The aim is to find the biaxial strain in the (001) plane at which NbMoSi2Ge2 (Pm) has an in-plane stress of 4.41 GPa, within 0.50 GPa. The runs were made with PBE in CP2K. For this question the available settings are -1.5, -0.75, +0.75 and +1.5 %. No other values can be computed.

Starting at +0.75 %, the calculation gives 2.35 GPa. Here the value is too low, and more stretching needs more tensile stress. This points to +1.5 % as the next setting, which yields 4.54 GPa. This is within the tolerance of the target, so the search ends after two runs.